To find a mean nearest-neighbour distance of 1.8321 Å, within 0.0400 Å, among 11 crystals that contain zirconium, I ran PBE calculations in GPAW for one candidate after another. For guidance, the table gives the known mean atomic mass of every candidate.

| candidate | mean atomic mass (u) |
|---|---|
| Zr3WSi4 (Pm) | 71.23 |
| ZrV2H4 (I4_1/a) | 28.16 |
| ZrSn2 (Fddd) | 109.55 |
| ZrHf2C2N (P-3m1) | 81.04 |
| Sr2ZrHfO6 (P2_1/c) | 54.09 |
| ZrHfSnO6 (P3m1) | 53.82 |
| ZrTiSn2O6 (Amm2) | 47.25 |
| KLaZr2O6 (Pmma) | 45.64 |
| ZrCd2 (cubic Laves) | 105.35 |
| ZrTaC2 (R3m) | 74.05 |
| ZrSi5Ge3C3 (P3m1) | 40.46 |

The choice of the next candidate is guided by earlier results for crystals that contain zirconium, in which a higher mean atomic mass mostly coincided with a larger mean nearest-neighbour distance.

1. For the first candidate, Sr2ZrHfO6, the mean nearest-neighbour distance comes out as 2.1915 Å.
2. The value is too high. Moving to a lower mean atomic mass, the next candidate was ZrV2H4, with 28.16 u, and it gave 1.8361 Å.

With this result, the crystal sought has been found, after two runs.